The task is set for Zn2SeS (P-4m2). At which share of S replaced by Te does its volume per atom come to 20.90 Å³, within 0.20 Å³? Calculations with PBEsol in VASP are used to answer this. No settings other than 0, 33.3, 66.7 and 100 % can be used for the runs.

First, 66.7 % is tried. It gives 23.57 Å³. Too high a value is obtained. One run does not show the direction. A second run is therefore made at 33.3 %, with 22.13 Å³. By a linear estimate, about 5 % is needed. This is rounded to 0 %. There, 20.78 Å³ is obtained. This lies within the tolerance of the target. The search is finished after three runs.